# Which of the crystals of space group Pa-3 has the required band gap?

We are given 11 crystals of space group Pa-3 and wish to find one whose band gap lies within 0.1 eV of 0.9 eV. The band gap is computed for a single candidate at a time, with r2SCAN+D3(BJ) in VASP.

We begin with the mean nearest-neighbour distance of each candidate, known from previous calculations and set out below.

```
candidate  mean nearest-neighbour distance (Å)
GeS2                                      2.43
NbS2                                      2.48
Te2C                                      1.90
RuS2                                      2.23
AlSb                                      2.63
NbTe2                                     2.81
AlAs                                      2.40
BiS2                                      2.79
N                                         1.11
P                                         1.89
PtS2                                      2.40
```

In earlier results for crystals of space group Pa-3, those with a larger mean nearest-neighbour distance have mostly had a smaller band gap, so we choose candidates with this in mind.

Starting with Te2C, the calculation gives 1.4 eV. That is too high, so we turn to a crystal with a larger mean nearest-neighbour distance: RuS2, whose mean nearest-neighbour distance is 2.23 Å. It gives 0.9 eV. With this result we have found the crystal sought, and the search ends.